### A search over biaxial strain in its plane for a chosen minimum direct gap of MoTeS (single layer)

The aim was to find the biaxial strain in its plane at which the minimum direct gap of MoTeS (single layer) reached 1.369 eV, within 0.020 eV. This was done with PBEsol calculations in GPAW 26.7.0. The calculations were restricted to the settings -1.5, 0, +1.5 and +3 %, and no other values were accessible.

A first run was made at 0 % and gave 1.530 eV. The value was too high. Since one run alone did not show which way to go, a second run followed at +3 %, giving 1.245 eV. A linear estimate from the last two runs put the target at about +1.7 %, so the next run was made at the nearest available setting, +1.5 %. It gave 1.379 eV. The search was therefore finished, having reached 1.369 eV within the tolerance.